This search looks for the strain along [111] under uniaxial stress that gives YTi4Cu3O12 (Im-3) a volume per atom of 10.47 Å³. The tolerance is 0.01 Å³. Each run uses CHGNet 0.3.0 in the chgnet package. The search is limited to -0.8, 0, +0.8 and +1.6 %. Runs cannot be made at any other setting.

First run: at 0 %, the value is 10.45 Å³. The value so far is too low. It is known that stretching a crystal usually gives it more volume. The next setting is therefore +0.8 %. It gives 10.47 Å³. That is close enough to 10.47 Å³. No further runs are needed.